## The biaxial strain in its plane at which Ga2AgSbS5 (single layer) reaches a target mean nearest-neighbour distance

The question here is which biaxial strain in its plane gives Ga2AgSbS5 (single layer) a mean nearest-neighbour distance of 2.4150 Å, within 0.0009 Å. We calculate the mean nearest-neighbour distance with PET-OMat-S, using UPET 0.3.1. Only the settings -1, 0, +1 and +2 % are open to us for calculations.

The search starts at 0 %, where the result is 2.4133 Å.

So far the result is too low. We know that stretching a crystal usually moves its atoms apart. This points to +1 %, which yields 2.4178 Å.

Settings 0 % and +1 % sit next to each other, and their results enclose 2.4150 Å. Neither one is close enough, so the search ends without a match. The nearest result comes from 0 % (2.4133 Å). Interpolating linearly between them gives about +0.4 %.